# Locating the biaxial strain in the (001) plane at which Ce3Tl (Cu3Au type) reached the desired Fermi velocity

The question was at which biaxial strain in the (001) plane the Fermi velocity of Ce3Tl (Cu3Au type) would reach 1.147 ×10⁵ m/s, within 0.005 ×10⁵ m/s. Calculations with PBEsol in FLEUR MaX-R8.1 were used to answer it. Calculations could be performed at 0, +1, +2 and +3 %, and at these settings alone.

The first run, at 0 %, gave 1.245 ×10⁵ m/s. The first run used the extreme setting at one end of the available range, and its value was already too high. Only settings on one side of it could therefore bring the value down, and the next run used +1 %, which gave 1.223 ×10⁵ m/s.

Moving further in the same direction, to +3 %, gave 1.150 ×10⁵ m/s, since the last step had not gone far enough. Since the value was within the tolerance, the search concluded, having required three runs in all.